I am looking for a crystal among 15 crystals of space group P-6m2 whose effective electron mass is 0.529 mₑ, give or take 0.020 mₑ. Each candidate is calculated separately with PBEsol in Quantum ESPRESSO 7.5. The candidates and their band gaps, taken from earlier calculations, are listed below.

| candidate | band gap (eV) |
|---|---|
| Ba3SeS2 | 2.00 |
| ScZn2Se3F | 0.93 |
| YSc2AlO6 | 3.47 |
| Ca3Te2Se | 1.44 |
| Sc5Al3N8 | 1.24 |
| Na3LiS4 | 1.05 |
| Ca2SbBr | 1.22 |
| Cd2BrCl3 | 0.97 |
| LiInO2 | 0.59 |
| Na2Be3S4 | 2.33 |
| Ba2TlPCl2 | 0.62 |
| CsZnSb | 0.47 |
| KCdGeO3F | 0.92 |
| CsPbHCO3 | 1.08 |
| GaInBi2O6 | 1.28 |

I picked the candidate using earlier results for crystals of space group P-6m2, where the effective electron mass is mostly larger when the band gap is larger. The first candidate is ScZn2Se3F, with an effective electron mass of 0.404 mₑ. Since the result is below the target, I picked a crystal with a larger band gap: Ca3Te2Se, at 1.44 eV. It gives 0.459 mₑ. From the last two runs, a straight line reaches the target at a band gap of about 2.09 eV. I took Ba3SeS2 (2.00 eV), the nearest one left, and got 0.598 mₑ. I am closing this search without a match after three runs. To reach 0.529 mₑ, the results and the search rule put the required band gap between 1.44 eV and 2.00 eV, and I have no untried candidate in that interval. The nearest result came from Ba3SeS2, with 0.598 mₑ.